## Lattice parameter b of AlGa3O6 (Cm) as a function of share of Ga replaced by In

For AlGa3O6 (Cm), the lattice parameter b is to be brought to 3.06 Å within 0.02 Å by choosing the share of Ga replaced by In. Runs use r2SCAN in the unnamed code. Runs are possible only at 0, 33.3, 66.7 and 100 %.

First run at 33.3 %: the result is 3.09 Å. That is too high, and one run does not show which way to go. A second run at 0 % gives 3.00 Å. No available setting reaches 3.06 Å within the tolerance. The target sits between the neighbouring settings 0 % and 33.3 %, and a straight line between their results meets it at about 22 %. The nearer of the two is 33.3 %, which gives 3.09 Å.